Calculations with MACE-MPA-0 (MACE 0.3.16) were run on one candidate after the other to find which of 12 phosphorus-doped crystals that contain sulfur has a substitution energy of 0.58 eV, with a tolerance of 0.05 eV. Each candidate's change in volume per atom has been obtained in earlier calculations. The values are summarised in the following table.

| candidate | crystal structure | defect | change in volume (%) |
|---|---|---|---|
| Hf2S | P6_3/mmc | P-doped, cell of 24 atoms | 0.27 |
| Ta5AuS | F-43m | P-doped, cell of 28 atoms | 0.03 |
| CaZrS3 | Pnma | P-doped, cell of 40 atoms | -0.49 |
| Pd2Te2SeS | Pm | P-doped, cell of 24 atoms | -1.25 |
| Al2CdS4 | spinel | P-doped, cell of 28 atoms | 0.46 |
| ZrSn3S8 | R-3m | P-doped, cell of 24 atoms | 1.08 |
| ZrSeS | Imma | P-doped, cell of 24 atoms | -0.52 |
| GeSnTeS | R3m | P-doped, cell of 28 atoms | -1.06 |
| BeCd5Se3S3 | P3m1 | P-doped, cell of 48 atoms | 0.29 |
| ZnS | R3m | P-doped, cell of 40 atoms | 0.39 |
| RbYSO | Pmm2 | P-doped, cell of 32 atoms | 0.46 |
| Cd2HgTeS2 | P3m1 | P-doped, cell of 24 atoms | -0.26 |

In earlier results for phosphorus-doped crystals that contain sulfur, a larger change in volume per atom usually came with a higher substitution energy. Candidates were selected with this in mind.

1. The search opens with P-doped BeCd5Se3S3, whose substitution energy comes out at 1.38 eV.
2. As the value is above the target, P-doped ZrSeS is chosen next for its smaller change in volume per atom of -0.52 %, and it gives 1.72 eV.
3. The result for P-doped ZrSeS moved away from the target, contrary to the rule of thumb, so the change in volume per atom is evidently not all that counts. As the value is above the target, P-doped Pd2Te2SeS is chosen next for its smaller change in volume per atom of -1.25 %, and it gives 0.60 eV.

This matches 0.58 eV within the tolerance, and the search ends with this crystal.